The question addressed here is at which biaxial strain in the (11-20) plane the volume per atom of TaNbC (P3m1) comes to 13.905 Å³, allowing a deviation of 0.060 Å³. Calculations with PBE, run in SIESTA, are used to answer it. Runs can be carried out at -3, -1.5, 0, +1.5 and +3 % and at no other settings.

The first run, at -3 %, gives 13.504 Å³. The value so far was too low, and since stretching a crystal usually gives it more volume, the search moved to -1.5 %, which gave 13.775 Å³. The previous step was in the right direction but too small. A run further on, at 0 %, returns 14.054 Å³. Although the target of 13.905 Å³ lies between the results of -1.5 % and 0 %, which are neighbours among the available settings, neither result is within the tolerance, so no setting was found. Of the two, -1.5 % is closer, at 13.775 Å³, and a straight line through both results reaches the target near -0.8 %.

For reference, the following table gives each of these runs in the sequence in which they were performed.

| strain (%) | volume per atom (Å³) |
|---|---|
| -3 | 13.504 |
| -1.5 | 13.775 |
| 0 | 14.054 |